Using PBEsol in VASP 6.6.1, we search for the share of Sb replaced by N at which the density of InSb (zinc blende) equals 6.07 g/cm³, give or take 0.06 g/cm³. Since calculations could be done at 0, 25, 50, 75 and 100 % only, the question must be answered among these values.

We begin at 50 % and obtain 6.42 g/cm³.

This is too high, and a single run does not tell us which way to move, so a second run is made at 0 %. It gives 5.67 g/cm³.

A straight line through the last two runs reaches the target at about 27 %. The nearest available setting is 25 %, which gives 6.05 g/cm³.

Since this is within the tolerance of the target value, the search is complete after three runs.